At which pressure does the lattice parameter c of Li2Be2TeC (P4mm) reach 6.289 Å, within 0.070 Å? Calculations with PBE in GPAW answer this. Only the values 0, 5, 15 and 20 GPa can be sampled in the calculations.

At 0 GPa, the first run gives 6.917 Å.

The value so far is too high. We know that pressure usually shortens the lattice parameters. The next run therefore used 5 GPa. It gave 6.526 Å.

The direction was right, but the step was too small. A run further on, at 15 GPa, gives 6.153 Å.

The search stops here with no result within the tolerance. The neighbouring settings 5 GPa and 15 GPa bracket the target of 6.289 Å. The closer one is 15 GPa, at 6.153 Å. A linear estimate between them puts the target at about 11.4 GPa.